In this example we have 10 crystals that contain rhodium and want to find one whose transverse speed of sound is 2.7 km/s, within 0.1 km/s. The transverse speed of sound is calculated for one candidate at a time, using LDA in VASP. For each candidate we also know the mean nearest-neighbour distance from previous calculations. These values are collected in the following table.

```
candidate     structure  mean nearest-neighbour distance (Å)
RhRu3N            Pm-3m                               2.1258
RhSn2          fluorite                               2.7185
RhW             WC type                               2.7025
MgRh          CsCl type                               2.6431
NaRhO2             R-3m                               2.1140
Al3Rh        Cu3Au type                               2.7002
AlRh          CsCl type                               2.5579
Mn3RhN            Pm-3m                               1.9934
CoRh               Pmmn                               2.5130
AlCuRh     half-Heusler                               2.4139
```

A helpful pattern comes from earlier results for crystals that contain rhodium: when the mean nearest-neighbour distance is larger, the transverse speed of sound is mostly lower. We use this to decide where to look.

1. The first candidate is RhSn2, and the calculation gives a transverse speed of sound of 2.0 km/s.
2. This is too low, so we next try a crystal with a smaller mean nearest-neighbour distance: CoRh, whose mean nearest-neighbour distance is 2.5130 Å. It gives 3.3 km/s.
3. Estimate by straight line: mean nearest-neighbour distance ≈ 2.6078 Å. Next MgRh (2.6431 Å): 3.0 km/s.
4. This is too high, so we next try a crystal with a larger mean nearest-neighbour distance: RhW, whose mean nearest-neighbour distance is 2.7025 Å. It gives 2.7 km/s.

RhW meets the target with 2.7 km/s, so the search ends after four runs.